Using PBE in VASP, the effective hole mass of 12 crystals of space group Cm that contain nitrogen is calculated one at a time until one comes to 0.549 mₑ, within 0.050 mₑ.

We already have the band gap of each candidate from earlier calculations. I have listed them here:

| candidate | band gap (eV) |
|---|---|
| NaSiGeN3 | 2.889 |
| ScAl2In3N6 | 1.116 |
| Sc2AlGaB2N6 | 2.121 |
| HfGeSn2N4 | 1.328 |
| Y3Sc2InN6 | 0.666 |
| ScIn3N4 | 0.658 |
| NaLiSi2Ge2N6 | 3.318 |
| TiSiN2O | 2.050 |
| Sc3GaB2N6 | 1.707 |
| ZrSiN2O | 2.774 |
| Al3GaIn4N8 | 0.712 |
| HfSiN2O | 3.167 |

Earlier results for crystals of space group Cm that contain nitrogen show that those with a larger band gap mostly have a larger effective hole mass, so I used that to guide the choice.

Starting with TiSiN2O, the result was 1.396 mₑ.

The value is too high, so the next choice was Y3Sc2InN6, whose band gap is smaller at 0.666 eV. It came out at 0.583 mₑ.

That matches the target of 0.549 mₑ within the tolerance, so this is the crystal I was looking for. It took two runs to find it.